The question was which of 12 crystals that contain selenium would reach a maximum zone-centre phonon frequency without LO shift of 403 cm⁻¹, to within 9 cm⁻¹. To answer it, the maximum zone-centre phonon frequency without LO shift was calculated for one candidate after another with PET-MAD-S 1.6+D3(BJ), using UPET.

From earlier calculations, the volume per atom of every candidate was already known. These values are listed below.

```
candidate          volume per atom (Å³)
GaSe (P6_3/mmc)                  24.415
MgZn4SeS4 (R3m)                  20.446
BaSe (rock salt)                 35.962
YAgSe2 (P3m1)                    25.916
Ga3In3Te2Se4 (Cm)                28.833
SnSeS (P3m1)                     24.387
HfGeSeS3 (P3m1)                  21.759
W2MoSe2S4 (Cm)                   18.730
Cd2TeSe (R3m)                    31.431
ZrPtSn2Se8 (P2/m)                25.158
Mg3HgSe2S2 (Pmm2)                24.895
Zr2HfSe3S3 (P3m1)                23.896
```

Since earlier results for crystals that contain selenium mostly paired a larger volume per atom with a lower maximum zone-centre phonon frequency without LO shift, this was used to decide which candidate to try.

1. First, YAgSe2 was calculated, giving a maximum zone-centre phonon frequency without LO shift of 215 cm⁻¹.
2. Since the result was below the target, I moved to a smaller volume per atom and took W2MoSe2S4 (18.730 Å³). This gave 422 cm⁻¹.
3. A straight line through the last two results put the target at a volume per atom of about 19.390 Å³. Of the remaining candidates, MgZn4SeS4 came closest, with 20.446 Å³, and it gave 403 cm⁻¹.

This identified the crystal that had been sought, so no more candidates were checked.